For GaInN2 (Pmn2_1), the thickness of a film with (100) faces yielding a mean nearest-neighbour distance of 1.9350 Å to within 0.0010 Å is sought. PET-MAD-S 1.6 calculations with UPET are used for this purpose. Calculations were restricted to 5, 6.7, 8.4 and 10 Å.

An initial run at 8.4 Å yields 1.9537 Å. As this value lies above the target and the direction of change is not yet known, a second run is performed at 10 Å, giving 1.9567 Å. Since the previous step increased the deviation, a run on the opposite side, at 5 Å, is performed and gives 1.9323 Å. Since the target lies between the results at 5 Å and 8.4 Å, a run at 6.7 Å is performed next, yielding 1.9353 Å. With this value, the target of 1.9350 Å is reached within the tolerance after four runs, and the search was stopped.